I sought the biaxial strain in the (0001) plane at which the density of GaInP2 (P3m1) comes to 4.625 g/cm³ with a tolerance of 0.020 g/cm³, running PBEsol calculations in the unnamed code at several settings. Calculations are available only at the following settings: -4.5, -3, -1.5 and 0 %.

A first calculation at 0 % yields 4.507 g/cm³.

The value so far is too low. Since stretching a crystal usually lowers its density, I move to -1.5 %, which gives 4.612 g/cm³.

This meets the target of 4.625 g/cm³ within the tolerance, which concludes the search.